## Dependence of the volume per atom of Hf2NiRu (P4/mmm) on the biaxial strain in the (001) plane

Calculations with PBEsol, performed in Quantum ESPRESSO 7.5, are used to find the biaxial strain in the (001) plane at which Hf2NiRu (P4/mmm) has a volume per atom of 16.32 Å³, allowing a deviation of 0.02 Å³. Calculations are available only at the settings -1, 0, +1 and +2 %.

A first calculation at 0 % gives a value of 16.01 Å³.

The value so far is too low. Since stretching a crystal usually gives it more volume, the next run used +2 %, which gave 16.31 Å³.

That result is within the tolerance, and the search is complete after two runs.